At which strain along [110] under uniaxial stress does the density of NbAlPb2O6 (Fm-3m) come to 8.56 g/cm³, within 0.01 g/cm³? This was determined from SevenNet-0+D3(BJ) calculations in SevenNet 0.13.0. Within this study, runs can be made at -1.2, 0, +1.2 and +2.4 % and at no other setting.

The first run, at +2.4 %, gives 8.43 g/cm³. At this stage the result was too low. It is known that stretching a crystal usually lowers its density, so +1.2 % was chosen next, giving 8.48 g/cm³.

A straight line through the last two runs reaches the target at about −0.7 %. The nearest available setting, −1.2 %, gives 8.56 g/cm³. The result agrees with the target of 8.56 g/cm³ within the tolerance, so the search stopped here.